At which share of Ti replaced by Si does TiO2 (P4_2/mnm) reach a mean nearest-neighbour distance of 1.788 Å, within 0.002 Å? We answer that by running r2SCAN calculations in VASP. The runs are limited to 0, 25, 50, 75 and 100 %, with nothing in between.

The first run, at 0 %, gives 1.952 Å.

Too high on the first try, and that was at the end of the range, so there is nothing further in that direction. We go to 50 %, which comes out at 1.788 Å.

This result meets the target within the tolerance, and with two runs made, we're finished.